Which strain along [001] under uniaxial stress gives ZrPt4MoSi6 (Pm) a density of 10.00 g/cm³? The tolerance is 0.01 g/cm³. Runs with PET-OMat-S in UPET 0.3.1 settle this. Runs are available only at the following settings: -1.5, -0.75, 0, +0.75 and +1.5 %.

Run one is at -1.5 %. It gives 10.08 g/cm³. It is known that stretching a crystal usually lowers its density. The value reached so far is too high. The next run therefore uses 0 %. Its result is 10.02 g/cm³. Drawing a straight line through the last two results gives about +0.50 %. The closest setting available is +0.75 %. It yields 9.99 g/cm³. The tolerance is met. The search is complete after three runs.